### Finding a crystal with the wanted formation energy among crystals of 5 elements

Using PBEsol in Quantum ESPRESSO 7.5, we go through 10 crystals of 5 elements one by one, looking for a formation energy of -0.7742 eV/atom within 0.1000 eV/atom.

The mean atomic mass of each candidate is known beforehand and is shown below.

```
candidate       structure  mean atomic mass (u)
AlGaInAs2P             Pm                 65.39
K2NaLiTa4O12         Amm2                 51.20
Al8CoPtRh4Ru2        I4mm                 67.73
CdSnPbTeSe2            Cm                120.64
Zn2Be3CdTe3Se3       P31m                 74.16
Ba2ZrNb3Pb2O12       I4mm                 62.55
Al3Ga3Sb2As2P2         Pc                 62.12
KLaHfRuO6           F-43m                 55.36
BaNaSnBiO6          F-43m                 58.40
Sc2GaInSi4O14          C2                 27.76
```

For crystals of 5 elements, earlier calculations suggest that the mean atomic mass and the formation energy tend to rise together: a higher mean atomic mass mostly means a higher formation energy. That guides which candidate to try.

First up is Ba2ZrNb3Pb2O12, with a formation energy of -2.6177 eV/atom. That is too low, so a crystal with a higher mean atomic mass is next: CdSnPbTeSe2, whose mean atomic mass is 120.64 u. It gives -0.4029 eV/atom. The value lies above the target, and Zn2Be3CdTe3Se3, whose mean atomic mass of 74.16 u is lower, is tried next. The result is -0.5007 eV/atom. Being too high, this points towards a lower mean atomic mass. The candidate Al8CoPtRh4Ru2, with a mean atomic mass of 67.73 u, gives -0.9185 eV/atom. The search stops here without a match. Going by the results so far and the rule that guided the search, the crystal we are after should have a mean atomic mass between 67.73 u and 74.16 u, but none of the candidates not yet tried falls in that range. The closest result came from Al8CoPtRh4Ru2, at -0.9185 eV/atom. This took four runs in total.